The task: find the share of Si replaced by Ge at which Si (diamond) has a shear modulus of 61.2 GPa, to within 0.7 GPa. We compute with PBEsol in the unnamed code. The set of possible settings consists of 0, 25, 62.5, 87.5 and 100 % and nothing in between.

We start at 62.5 % and obtain 55.0 GPa. The result lies below the target. To find the direction, we run at 100 %, which yields 47.7 GPa.

The last two runs, joined by a straight line, reach the target near 31 %. The run at 25 %, the nearest setting, returns 59.0 GPa. A straight line through the last two runs reaches the target at about 10 %. The nearest available setting, 0 %, gives 61.4 GPa. We accept this result, since it falls within the tolerance around the target 61.2 GPa. The search ends after four runs.